At which share of Ga replaced by Al does the density of CaGa4O7 (C2/c) reach 4.3 g/cm³, within 0.1 g/cm³? MACE-MPA-0+D3(BJ) calculations in MACE 0.3.16 answer this. The set of possible settings consists of 0, 25, 50, 87.5 and 100 % and nothing in between.

The first run, at 25 %, gives 4.0 g/cm³. The value is too low. A single run cannot show the direction, so a second run at 87.5 % follows and gives 3.1 g/cm³. Through the last two results, a straight line hits the target near 4 %. At 0 %, the nearest setting we can use, we get 4.3 g/cm³. The result meets the target 4.3 g/cm³ within the tolerance, and we stop here after three runs.